# Search for a given band gap among crystals that contain tin

The question addressed here is which of 9 crystals that contain tin has a band gap of 1.157 eV, within 0.050 eV. The band gap is calculated for one candidate at a time with PBE+D3(BJ) in VASP 6.6.1. Structural relaxation preceded these calculations and was performed with PBE.

For all candidates, the mean atomic mass is available beforehand and appears in the table that follows.

```
candidate       mean atomic mass (u)
Si4SnC5 (P3m1)                    29
Ge2SnPb (R3m)                    118
In5Sn (R32)                      115
SnGeSiC (P3m1)                    58
Si2Ge2SnC (Cm)                    55
SnSO5 (Pnma)                      33
SnO2 (C222_1)                     50
Si2Ge3Sn5 (Cm)                    87
GeSn5N8 (Pm)                      56
```

The choice of candidates rests on earlier findings for crystals that contain tin, according to which their mean atomic masses and band gaps mostly vary in opposite directions.

1. For SnO2, the first candidate, the band gap is found to be 2.051 eV.
2. Since the value exceeds the target, the search turns to a crystal with a higher mean atomic mass, namely Si2Ge3Sn5 (87 u). The result is 0.000 eV.
3. A straight line through the last two results places the target at a mean atomic mass of about 66 u. Among the remaining candidates, SnGeSiC comes nearest, with 58 u, and gives 0.000 eV.
4. The value lies below the target. The next candidate is therefore Si2Ge2SnC, with a lower mean atomic mass of 55 u, and its calculation yields 0.000 eV.

The search ended without a match. The results obtained and the rule that guided the search indicate that the sought crystal would have a mean atomic mass between 50 u and 55 u, yet none of the remaining candidates falls within that range. The closest result was that of SnO2, at 2.051 eV.